Volume per atom of Mo (bcc) as a function of pressure

The target is a volume per atom of 16.25 Å³ for Mo (bcc), within 0.02 Å³. I varied the pressure and calculated each setting with LAK in VASP 6.6.1. At the moment the only settings I can compute are 0, 1.5, 3 and 6 GPa.

The first run, at 6 GPa, gives 15.98 Å³. The current value is too low. The relevant fact here is that pressure lowers the volume per atom. Following it, the next setting is 1.5 GPa. That run gives 16.26 Å³. This one is within the tolerance. The search is finished.